Which of 10 crystals of space group R-3 has a band gap of 1.067 eV, within 0.100 eV? The band gap is determined for one candidate at a time with SIESTA using LDA. Before these calculations, all structures were relaxed using PBE.

The mean atomic mass of every candidate is already known and is listed in the following table.

\begin{tabular}{lr}
\hline
candidate & mean atomic mass (u) \\
\hline
Al2O3 & 20.39 \\
IrMo3O8 & 50.67 \\
Li2IrMoO6 & 39.80 \\
TiCoO3 & 30.96 \\
Li2IrWO6 & 48.59 \\
AlGa3O6 & 33.21 \\
Li2NbBiO6 & 41.18 \\
ZnGeO3 & 37.20 \\
Na2TaAsO6 & 39.78 \\
BePdF6 & 28.68 \\
\hline
\end{tabular}

Among crystals of space group R-3, earlier results indicate that a higher mean atomic mass mostly goes together with a smaller band gap, which served as a guide in selecting the next candidate.

1. Calculated first, IrMo3O8 has a band gap of 0.000 eV.
2. Too low a result leads next to Li2IrWO6, whose mean atomic mass of 48.59 u is lower, and the calculation gives 0.000 eV.
3. The value lies below the target, which points to a candidate whose mean atomic mass is lower. For Li2NbBiO6, with 41.18 u, the result is 1.110 eV.

As this result meets the target within the tolerance, this crystal is the one being looked for, and the search was complete after three runs.